**The band gap of Y8Te3SO8 (P4/mmm) as a function of pressure**

We searched for the pressure that brought the band gap of Y8Te3SO8 (P4/mmm) to 1.064 eV, to within 0.005 eV, using PBEsol calculations in VASP 6.6.1. Only a fixed set of settings was available for the simulations: 0, 2, 4 and 8 GPa.

A first calculation at 0 GPa yielded 1.011 eV. Since the first run, at one end of the settings, had landed too low, the remaining candidates all lay on one side of it. The calculation at 4 GPa followed and returned 1.061 eV. This matched 1.064 eV closely enough, and the search was complete.